Which of 15 films that contain boron has an electron affinity of 2.39 eV, to within 0.09 eV? To find out, the electron affinity is calculated for one candidate at a time with PBEsol in GPAW 26.7.0.

The band gap of every candidate is known from earlier calculations and is listed here.

| candidate | crystal structure | film | band gap (eV) |
|---|---|---|---|
| AlBP2(11-20) | R3m | 8.8 Å | 0.394 |
| AlB3As2P2(010) | Cm | 3.4 Å | 1.317 |
| RbBSe3(001) | P2_1/c | 11.9 Å | 1.558 |
| Ga2BSb2As(100) | Imm2 | 4.0 Å | 0.880 |
| AlBN2(11-20) | – | 9 Å, Al at the surface | 2.736 |
| Al2B3N5(100) | C2 | 6.3 Å | 3.255 |
| Al4BSb5(100) | Imm2 | 8.4 Å | 0.462 |
| Ba2CaB2O6(100) | C2/m | 4.2 Å | 2.259 |
| B2SbAs(11-20) | R3m | 8.9 Å | 0.206 |
| AlGaBSb3(11-20) | P3m1 | 4.1 Å | 1.226 |
| B2CS(11-20) | R3m | 5.8 Å | 0.494 |
| LiBC(11-20) | P6_3/mmc | 8.2 Å | 1.204 |
| AlBSbN(11-20) | P3m1 | 3.4 Å | 1.712 |
| AlB2N3(010) | Cc | 4.0 Å | 2.501 |
| B4PN3(11-20) | P3m1 | 5.4 Å | 1.013 |

The choice is guided by what earlier results show for films that contain boron: those with a larger band gap mostly have a smaller electron affinity. The search opens with B4PN3(11-20), and the result is 4.17 eV. To bring the value down, the next choice has a larger band gap: AlBN2(11-20), at 2.736 eV, giving 2.44 eV. This crystal is the one the search set out to find.